**Screening of crystals of space group R3m by effective hole mass**

Sought: a crystal among 14 crystals of space group R3m whose effective hole mass is 0.65 mₑ, within 0.02 mₑ. The effective hole mass is obtained with PBEsol in VASP, for one candidate at a time.

The following table lists the candidates together with their band gap, taken from earlier calculations.

```
candidate   band gap (eV)
Cd2Pb3SeS4            0.5
ZnIn4P4S              0.5
CaZnO2                1.5
Al4GaSbAs4            0.4
LaTlAsCl              1.8
LiAlTe2               0.4
Mg2Zn5O7              0.9
LaInTeSe              0.5
ZrTiSn2O6             2.0
ZnBe3Se2S2            1.6
Al7Sb2As4P            0.5
Y2GaInN4              1.0
CdPb3Se3S             0.3
NbAu3Te3Se            0.8
```

A trend known from earlier results for crystals of space group R3m was used: a larger band gap mostly goes with a larger effective hole mass.

1. First, CdPb3Se3S is calculated, giving an effective hole mass of 0.20 mₑ.
2. The last value lies below the target. Moving to a larger band gap, Y2GaInN4 (1.0 eV) is calculated, and 0.63 mₑ is obtained.

The target 0.65 mₑ is thereby met, so this crystal was taken as the one looked for.